The mean nearest-neighbour distance of Si3Ge4Sn (Amm2) depends on the strain along [010] under uniaxial stress. The setting at which it reaches 2.473 Å, within 0.001 Å, is located here by calculations with GFN1-xTB in tblite 0.8.0. The available settings are restricted to -1.2, 0, +1.2 and +2.4 %, and no intermediate values can be computed.

A first calculation at 0 % yields 2.470 Å.

At this stage the result is too low. It is known that stretching a crystal usually moves its atoms apart, and the search therefore moves to +1.2 %, where the value is 2.473 Å.

The deviation from the target is within the tolerance, and the search ends here.